We seek the pressure at which Zr4HfO10 (Immm) has a band gap of 4.04 eV, to within 0.01 eV. The answer comes from r2SCAN calculations run in VASP. No settings other than 0, 3, 6 and 12 GPa can be run.

The search begins at 6 GPa, which yields 3.98 eV. This value is too low. One run does not show which way to move, so a second run is made at 12 GPa. It gives 4.04 eV. This meets the target of 4.04 eV within the tolerance. Two runs were needed in total.